Which of these 13 crystals of space group P6_3mc has a transverse speed of sound of 2.955 km/s, within 0.100 km/s? To find out, I calculate the transverse speed of sound for one candidate at a time with SevenNet-0 in SevenNet.

Earlier calculations give the mean nearest-neighbour distance for every candidate, as follows:

| candidate | mean nearest-neighbour distance (Å) |
|---|---|
| WSiC2 | 1.918 |
| MnZn4S5 | 2.364 |
| CaHgSO | 2.333 |
| TaSiC2 | 1.934 |
| ScNbInC | 2.427 |
| CaInAsO | 2.310 |
| CaGaAsO | 2.141 |
| NbMnFe4 | 2.456 |
| CaAlAsO | 2.094 |
| SiC | 1.894 |
| MgAuSn | 2.802 |
| TiSiC2 | 1.923 |
| LiRuN | 2.096 |

The choice was guided by earlier results for crystals of space group P6_3mc, where those with a larger mean nearest-neighbour distance mostly had a lower transverse speed of sound.

The first calculation, for CaGaAsO, gave 2.440 km/s.

The value is too low, so the next choice was LiRuN, whose mean nearest-neighbour distance is smaller at 2.096 Å. It came out at 1.532 km/s.

With LiRuN, the result went the wrong way, which shows that the mean nearest-neighbour distance doesn't decide everything. I continued the search. Since the result is below the target, I moved to a smaller mean nearest-neighbour distance and took SiC (1.894 Å), which gave 6.214 km/s.

Drawing a straight line through the last two results, the target should lie near a mean nearest-neighbour distance of 2.035 Å. The closest remaining candidate is CaAlAsO (2.094 Å), which gave 2.974 km/s.

That matches the target of 2.955 km/s within the tolerance, so this is the crystal I was looking for. It took four runs to find it.